We calculate the minimum direct gap of 10 crystals that contain bromine one by one with GLLB-SC in GPAW 26.7.0 until one reaches 2.753 eV within 0.200 eV. For the structures, we rely on a prior relaxation with r2SCAN.

For all candidates, the mean atomic mass is known in advance, as the following table shows.

| candidate | structure | mean atomic mass (u) |
|---|---|---|
| KAs4BrO6 | P6/mmm | 43 |
| Mg4PBr5 | P-62m | 53 |
| Rb2IBrO6 | R3m | 47 |
| CsRbSiI5Br | Imm2 | 107 |
| ZnH8Br2N4 | C2/m | 19 |
| NaBr | Cmcm | 51 |
| Cs2YAgBr6 | Fm-3m | 94 |
| K2SnBr6 | Fm-3m | 75 |
| SrBrF | P4/nmm | 62 |
| AuBr | I4_1/amd | 138 |

The choice follows a trend from earlier results for crystals that contain bromine: where the mean atomic mass is higher, the minimum direct gap is mostly smaller. The search starts at Mg4PBr5, whose minimum direct gap is 4.740 eV. This is too high, so we turn to a crystal with a higher mean atomic mass: K2SnBr6, with 75 u, which gives 2.690 eV. This crystal meets the target of 2.753 eV, and the search stops.